We look among 13 crystals that contain lead for a maximum zone-centre phonon frequency without LO shift of 635.29 cm⁻¹ within 30.00 cm⁻¹, calculating one candidate after another with AM05 in VASP.

Known volumes per atom of the candidates, from earlier calculations:

```
candidate                  volume per atom (Å³)
Cd2PbSe2S (P-3m1)                          23.5
SrPbO3 (cubic perovskite)                  15.5
SrPbPBr (Pmm2)                             41.7
PbS (rock salt)                            26.0
ScPb2SbO6 (Fm-3m)                          13.2
Ir3Pb (Cu3Au type)                         15.9
Sr2TiPbO6 (P4/mmm)                         13.7
CaPbPBr (Pmm2)                             38.6
SnPb3Te4 (C2/m)                            33.1
CdPbTeSe (R3m)                             27.9
TiSnPb2O6 (P4/mmm)                         12.8
RbPbI3 (cubic perovskite)                  50.5
ScPb2BiO6 (Fm-3m)                          14.1
```

Guide: for crystals that contain lead, earlier results show a lower maximum zone-centre phonon frequency without LO shift mostly where the volume per atom is larger.

The first candidate is RbPbI3, with a maximum zone-centre phonon frequency without LO shift of 61.58 cm⁻¹.

Below the target, so a smaller volume per atom is needed: PbS, at 26.0 Å³, gives 58.76 cm⁻¹.

Against the rule of thumb, PbS lands further from the target. Volume per atom alone does not decide, and the search goes on. Since the value was too low, I went for TiSnPb2O6, with a smaller volume per atom of 12.8 Å³. It came out at 739.74 cm⁻¹.

Linear estimate from the last two results: volume per atom about 14.8 Å³. Closest remaining: SrPbO3 at 15.5 Å³, result 640.32 cm⁻¹.

This crystal is therefore the answer, found after four runs.